The search covers 14 crystals of two elements, with a target maximum zone-centre phonon frequency without LO shift of 138 cm⁻¹ and a tolerance of 10 cm⁻¹. The maximum zone-centre phonon frequency without LO shift of one candidate at a time is calculated with revPBE in SIESTA 5.4.2. For every candidate, the mean atomic mass is known in advance, as listed here.

```
candidate,structure,mean atomic mass (u)
CoCu2,P-3m1,62.0
Li3Hg,Fm-3m,55.4
HfAu2,I4/mmm,190.8
TiPt,CsCl type,121.5
InP,wurtzite,72.9
TiN,rock salt,30.9
TiW,Cmmm,115.9
MoP,WC type,63.5
ZrRu,CsCl type,96.1
LaP,rock salt,84.9
ScAu2,I4/mmm,146.3
WO3,Cmcm,58.0
MgPd3,Cu3Au type,85.9
NiSi2,fluorite,38.3
```

Among crystals of two elements, those with a higher mean atomic mass have mostly had a lower maximum zone-centre phonon frequency without LO shift in earlier results, and the search uses this as a guide.

The search starts with Li3Hg, which gives 384 cm⁻¹. The result is too high. The next candidate, ZrRu, has a higher mean atomic mass (96.1 u) and gives 184 cm⁻¹. Linear estimation from the last two results places the target near a mean atomic mass of 105.5 u. The closest remaining candidate is TiW, at 115.9 u, which gives 234 cm⁻¹. For TiW, the result departed from the target, in contrast to the expected trend. This shows that the mean atomic mass alone does not decide the result. The search continues. Since the value exceeds the target, a crystal with a higher mean atomic mass is chosen next. This is ScAu2, at 146.3 u, which gives 183 cm⁻¹. A straight line through the last two results puts the target at a mean atomic mass of about 173.1 u. Of the remaining candidates, HfAu2 comes nearest (190.8 u) and gives 141 cm⁻¹. This crystal therefore meets the criterion, and the search stops after five runs.